The aim is to find the biaxial strain in the (110) plane at which the band gap of Pb5Te2SeS2 (I4mm) reaches 0.50 eV, within 0.01 eV. This is determined by calculations with PBEsol in Quantum ESPRESSO. Calculations can be carried out only at the following settings: 0, +0.8, +1.6 and +2.4 %.

Starting at +1.6 %, the calculation gives 0.52 eV.

Since the value is too high and its dependence on the setting is not yet known, a further run is made at +0.8 %. It gives 0.50 eV. The result 0.50 eV at +0.8 % meets the target, and the search ends after two runs.